Matching a prescribed minimum direct gap within a set of crystals that contain carbon

To find which of 8 crystals that contain carbon reaches a minimum direct gap of 1.54 eV within 0.09 eV, the candidates are calculated one by one with HSE06+D3(BJ) in the unnamed code. Prior to the calculations reported here, each structure was relaxed with PBE. Each candidate's mean atomic mass is known in advance, as the following table shows.

| candidate | structure | mean atomic mass (u) |
|---|---|---|
| Ti2Si3C5 | P3m1 | 24 |
| Si4SnC5 | P3m1 | 29 |
| Hf2Si3C5 | P3m1 | 50 |
| Si4GeC5 | P3m1 | 25 |
| SnC | R3m | 65 |
| TiSiC2 | Cm | 25 |
| Si6GeC7 | R3m | 23 |
| SnC | zinc blende | 65 |

Among crystals that contain carbon, a higher mean atomic mass has mostly gone with a smaller minimum direct gap in earlier results, and the choice of candidates follows this.

For Si4SnC5, the first candidate, the minimum direct gap comes out as 3.13 eV. The result is too high, so the next candidate should have a higher mean atomic mass: Hf2Si3C5, at 50 u, which gives 1.78 eV. With the value too high, SnC (R3m) follows, having a higher mean atomic mass of 65 u. It gives 1.50 eV. This crystal is therefore the one that was sought.